This search addresses the isotropic strain at which Ti (hcp) attains a pressure of -2.7 GPa (tolerance 0.6 GPa), using the unnamed code at the PBE level. No settings other than -3, -2.5, -2, -1.5, -1, -0.5, +1, +1.5, +2, +2.5 and +3 % were available for the calculations.

The search is started at -2.5 %, where 9.6 GPa is obtained. Because compressing the lattice raises the pressure and the current value was too high, -1 % was chosen for the next run, giving 3.5 GPa.

The target is estimated at roughly +0.52 % by a straight line through the last two points. The calculation is performed at the nearest available setting, +1 %, giving -3.1 GPa. The result falls within the tolerance, and the search was terminated at this point.